Locating the strain along [0001] under uniaxial stress at which YScO3 (R3c) attains a given minimum direct gap

The aim here is to find the strain along [0001] under uniaxial stress for which YScO3 (R3c) has a minimum direct gap of 4.338 eV, within 0.010 eV, using PBEsol calculations in Quantum ESPRESSO. Runs are limited to -2.25, -1.5, -0.75 and 0 %, and no intermediate settings are available.

At 0 %, the starting point, the result is 4.578 eV. At the extreme setting used first, the value was too high. Settings on one side are therefore the only ones left, and -0.75 % was tried next. It gave 4.502 eV. A straight line through the last two runs reaches the target at about -2.37 %. The nearest available setting is -2.25 %, which gives 4.344 eV. The deviation from the target is now within the tolerance. In all, three runs were made.